# Determination of the biaxial strain in the (0001) plane that yields a prescribed mean nearest-neighbour distance in LiFe6Ge4 (R-3m)

For LiFe6Ge4 (R-3m), the biaxial strain in the (0001) plane giving a mean nearest-neighbour distance of 2.469 Å within 0.001 Å is searched for, using PET-OMat-S as implemented in UPET 0.3.1. The settings considered here are restricted to -1.5, -0.75, 0, +0.75 and +1.5 %.

A first calculation at 0 % gives 2.464 Å.

It is known that stretching a crystal usually moves its atoms apart. With the current value too low, the calculation was therefore repeated at +0.75 %, which yielded 2.469 Å. The result is therefore sufficiently close to the target of 2.469 Å, and no further runs were needed.